This search looked for a crystal among 9 crystals of space group R3 whose band gap was 5.67 eV to within 0.20 eV. Each candidate was calculated separately with HSE06 in the unnamed code. These calculations started from structures that had already been relaxed with PBEsol. Each candidate is listed below with its mean atomic mass, which was known before the search.

| candidate | mean atomic mass (u) |
|---|---|
| MgZnGe2O6 | 33.1 |
| GaFe2BiO6 | 48.6 |
| Mn2FeCuO6 | 32.5 |
| La2TiBiO6 | 63.1 |
| Co4Si3Ge | 49.1 |
| ScGa2InO6 | 39.5 |
| MgZnW2O6 | 55.3 |
| MgZnSi2O6 | 24.2 |
| MgZnSn2O6 | 42.3 |

Candidates were picked using a trend seen in earlier results for crystals of space group R3, where those with a higher mean atomic mass mostly showed a smaller band gap.

1. The first calculation, for GaFe2BiO6, gave 0.00 eV.
2. The value was too low. The search moved to a lower mean atomic mass with MgZnSi2O6 (24.2 u), which gave 6.66 eV.
3. To bring the value down toward the target, Mn2FeCuO6 was taken next for its higher mean atomic mass of 32.5 u. The result was 0.79 eV.

Outcome of the search: no match. Following the results and the rule used to choose candidates, the mean atomic mass of the wanted crystal was expected to lie between 24.2 u and 32.5 u. No untried candidate was in that window. The closest value, 6.66 eV, came from MgZnSi2O6.